### Target density of Al2InAs3 (P3m1): scan over biaxial strain in the (0001) plane

We searched for the biaxial strain in the (0001) plane that brought the density of Al2InAs3 (P3m1) to 4.38 g/cm³, within 0.01 g/cm³, using MACE-MPA-0 calculations in MACE. Runs could be carried out only at -3, -2, -1 and 0 %.

A first run was made at 0 %. It gave 4.32 g/cm³. The result was too low, and it is known that stretching a crystal usually lowers its density. The search therefore moved to -2 %, which gave 4.44 g/cm³.

A straight line through the last two runs reached the target at about -1.0 %. The nearest available setting was -1 %, which gave 4.38 g/cm³. This result, 4.38 g/cm³ at -1 %, met the target, and the search was complete after three runs.